Screening tin-doped crystals for a target substitution energy

Which of 10 tin-doped crystals has a substitution energy of 2.8 eV, within 0.2 eV, is determined by calculating the substitution energy of one candidate at a time with PBEsol in Quantum ESPRESSO.

The candidates and their distance to the site's neighbours, known from earlier calculations, are as follows.

| candidate | crystal structure | defect | mean distance to neighbours (Å) |
|---|---|---|---|
| Al4CuPt | R-3m | Sn-doped, cell of 24 atoms | 2.81 |
| MgAlInO4 | R3m | Sn-doped, cell of 28 atoms | 2.06 |
| MoN | P6_3/mmc | Sn-doped, cell of 32 atoms | 2.25 |
| NbMoN2 | P-6m2 | Sn-doped, cell of 36 atoms | 2.35 |
| ZrTi2N3 | I4/mmm | Sn-doped, cell of 30 atoms | 2.21 |
| Cr2O3 | R-3c | Sn-doped, cell of 40 atoms | 2.07 |
| GaIn3O6 | R3 | Sn-doped, cell of 40 atoms | 2.12 |
| SrYPb6 | Fm-3m | Sn-doped, cell of 32 atoms | 3.42 |
| AlGa2N3 | I-4m2 | Sn-doped, cell of 30 atoms | 2.10 |
| ScN | rock salt | Sn-doped, cell of 32 atoms | 2.24 |

Earlier results show that for tin-doped crystals the substitution energy is mostly lower when the distance to the site's neighbours is larger. The choice of candidates follows this trend. The first calculation, for Sn-doped MoN, gives 4.3 eV. Since the value exceeds the target, the search moves to a larger distance to the site's neighbours and takes Sn-doped NbMoN2 (2.35 Å). Its result is 2.8 eV. With this result the target of 2.8 eV is met within the tolerance, and the search among the crystals ends here.